**Finding the biaxial strain in the (001) plane that gives Zn4Te3S (P-43m) a chosen density**

At which biaxial strain in the (001) plane does the density of Zn4Te3S (P-43m) equal 5.45 g/cm³, within 0.01 g/cm³? Calculations with PBE+D3(BJ) in CP2K 2026.2 settle it. Settings are fixed in advance. They are -2.4, -1.6, -0.8 and 0 %, and runs are possible at these only.

The search starts at −0.8 %. The result is 5.41 g/cm³. The value so far is too low. It is known that stretching a crystal usually lowers its density. The next setting is therefore −2.4 %. It gives 5.49 g/cm³.

A linear estimate from the last two runs points to about −1.60 %. The closest setting that can be used is −1.6 %. The result there is 5.45 g/cm³. The result meets the target of 5.45 g/cm³ within the tolerance. The search stops after three runs.